To determine the biaxial strain in the (110) plane at which Ni2B (I4/mcm) attains a volume per atom of 8.94 Å³, within 0.02 Å³, a series of PET-OMat-S calculations was carried out in UPET 0.3.1. Calculations are available only at -1, 0, +1 and +2 %, so the search is confined to these settings.

The value obtained at 0 %, the starting point, is 8.73 Å³. It is known that stretching a crystal usually gives it more volume. As the result so far was too low, the search continued with +1 %, yielding 8.84 Å³.

According to a linear estimate from the last two runs, the target lies near +1.9 %. At +2 %, the nearest setting available, the calculation yields 8.95 Å³. This lies within the tolerance, and the search ended there.